## Selecting from crystals of four elements on the basis of maximum zone-centre phonon frequency without LO shift

From a pool of 11 crystals of four elements, one candidate at a time is calculated with PBEsol in the unnamed code, with the goal of finding a maximum zone-centre phonon frequency without LO shift of 529 cm⁻¹ to within 30 cm⁻¹. The candidates are listed below together with their volume per atom, as obtained in earlier calculations.

| candidate | structure | volume per atom (Å³) |
|---|---|---|
| GaAuTeSe | I2_12_12_1 | 26.79 |
| KScTi2O6 | P4/mmm | 11.15 |
| Ni2Ir2SiGe | P4mm | 12.60 |
| ZrGePb2O6 | Amm2 | 13.48 |
| Mg2GaAgSe4 | I-42m | 25.20 |
| LaSc2RuO6 | R3 | 12.36 |
| CaPdS2O | Cmcm | 16.92 |
| Cs2Pb2I3Br3 | Pmmm | 44.68 |
| Li2WSnO6 | P4/m | 11.24 |
| MnInAgPd | F-43m | 16.35 |
| LaMnPO | P4/nmm | 16.26 |

Among crystals of four elements, previous calculations show that a larger volume per atom generally accompanies a lower maximum zone-centre phonon frequency without LO shift. The selection is informed by this correlation.

The initial calculation, for Li2WSnO6, returns a maximum zone-centre phonon frequency without LO shift of 862 cm⁻¹.

As this exceeds the target, a crystal with a larger volume per atom is chosen next: Mg2GaAgSe4, with 25.20 Å³, which gives 281 cm⁻¹.

A straight line through the last two results places the target at a volume per atom of about 19.24 Å³. Of the remaining candidates, CaPdS2O (16.92 Å³) comes closest and gives 515 cm⁻¹.

The target is reproduced within the tolerance, and this crystal is accordingly selected.